**Finding the biaxial strain in the (110) plane at which Al3NiRu (I4mm) reaches a target density**

We search for the biaxial strain in the (110) plane at which the density of Al3NiRu (I4mm) equals 6.106 g/cm³ within 0.010 g/cm³, using SevenNet-l3i5 in SevenNet. Runs can only be done at -2, -1, 0, +1 and +2 %. Nothing in between is available.

A first run at 0 % gives a value of 5.977 g/cm³.

We know that stretching a crystal usually lowers its density. With the value so far too low, the next setting to try is -2 %. It gives 6.107 g/cm³.

That is close enough to the target of 6.106 g/cm³, so the search stops here after two runs.

Between the runs, interpolation gives about -1.98 % as the point of exactly 6.106 g/cm³.